Tuning the lattice parameter c of BaTiO3 (R3m) by pressure

At which pressure does the lattice parameter c of BaTiO3 (R3m) reach 6.970 Å, within 0.010 Å? I answer this question with calculations using PBE in VASP. Calculations are available only at the following settings: 0, 5, 10 and 15 GPa.

At 15 GPa, the starting point, the result is 6.809 Å. It is known that pressure usually shortens the lattice parameters. With the current value too low, this points me towards 5 GPa, where the result is 6.970 Å. With this result inside the tolerance, no further runs are needed. The search took two runs.